**A search over the strain along [100] under uniaxial stress for a wanted uniaxial stress of Al2SbP (P-4m2)**

The aim of this experiment is to find the strain along [100] under uniaxial stress at which Al2SbP (P-4m2) has a uniaxial stress of -1.1 GPa, with a tolerance of 0.2 GPa. The runs use PET-OMat-S in UPET. Calculations are available only at the following settings: -2.4, -1.2, +1.2 and +2.4 %.

We begin at -2.4 %, which yields -2.3 GPa.

The present result is too low, and more stretching needs more tensile stress. This points to +1.2 % as the next setting. There the value comes out at 1.2 GPa.

A straight line through the last two runs reaches the target at about -1.2 %. The nearest available setting is -1.2 %, which gives -1.1 GPa.

With this the target of -1.1 GPa is met within the tolerance, and the search is complete.